### A search among crystals that contain tantalum for a given mean nearest-neighbour distance: progress report

Which of the 10 crystals that contain tantalum reaches a mean nearest-neighbour distance of 2.5924 Å, within 0.0200 Å? We answer this by calculating candidates one at a time with PBEsol in VASP 6.6.1. The mean atomic mass is already known for each candidate and is listed in the table below.

| candidate | structure | mean atomic mass (u) |
|---|---|---|
| YTaSi2 | Pmc2_1 | 82 |
| TiTaMo2 | P2/m | 105 |
| HfTiTaSi6 | P2 | 64 |
| TaH2 | fluorite | 61 |
| TaInSeS | Pmc2_1 | 102 |
| TaNb4N5 | C2/m | 62 |
| Ta2HgMo | Heusler | 165 |
| TiTa2Al9 | Fmmm | 54 |
| TaVC | P-3m1 | 81 |
| TaVC | P3m1 | 81 |

Within crystals that contain tantalum, earlier results link a higher mean atomic mass to a larger mean nearest-neighbour distance in most cases. This relation shapes the choice of candidates. The search begins with TaNb4N5, with a mean nearest-neighbour distance of 2.1555 Å. The target lies higher, so we went to a crystal with a higher mean atomic mass: TiTaMo2, at 105 u, which gives 2.6947 Å. Drawing a straight line through the last two results, we expect the target at a mean atomic mass of roughly 97 u. TaInSeS, with 102 u, is the nearest remaining candidate and gives 2.5899 Å. That matches the target of 2.5924 Å within the tolerance, and the search ends after three runs.